Setting the volume per atom of Li3CuB4C4 (P2/m) through the strain along [001] under uniaxial stress

We want to know at which strain along [001] under uniaxial stress the volume per atom of Li3CuB4C4 (P2/m) comes to 8.077 Å³, give or take 0.010 Å³. The calculations were done with PBE in VASP 6.6.1. Keep in mind that we can run it at -1.5, 0, +1.5 and +3 %, and at no other setting.

I started at -1.5 %, which gave 7.917 Å³. The value so far is too low. Since stretching a crystal usually gives it more volume, the next setting belongs on the side that corrects this, so I tried +1.5 %, which gives 8.073 Å³. That meets the target within the tolerance, so there was no need to go further. In all, the search used two runs.